**Which biaxial strain in the (0001) plane gives AlInAs2 (R3m) the wanted phonon-limited electron mobility at 300 K**

Target: a phonon-limited electron mobility at 300 K of 2897.12 cm²/(V s), within 70.00 cm²/(V s), for AlInAs2 (R3m). Setting varied: biaxial strain in the (0001) plane. Method: PBEsol in Quantum ESPRESSO. The mobility also draws on other calculations: HSE06 bands from VASP, and GGA electron–phonon couplings from Quantum ESPRESSO. Only the settings -1, 0, +1 and +2 % can be computed.

The search starts at 0 %, which gives 1857.83 cm²/(V s).

The value lies below the target. With one point the direction is unknown, so a second run follows at -1 %, giving 1616.10 cm²/(V s).

Wrong direction. The run at +1 %, on the other side, gives 2422.78 cm²/(V s).

The linear estimate from the last two runs is about +2.2 %. The closest setting available is +2 %, which gives 2923.50 cm²/(V s).

That result meets the target of 2897.12 cm²/(V s) within the tolerance. The search stops after four runs.

For reference, the full set of runs follows in chronological order.

```
strain (%)  electron mobility at 300 K (cm²/(V s))
0                                          1857.83
-1                                         1616.10
1                                          2422.78
2                                          2923.50
```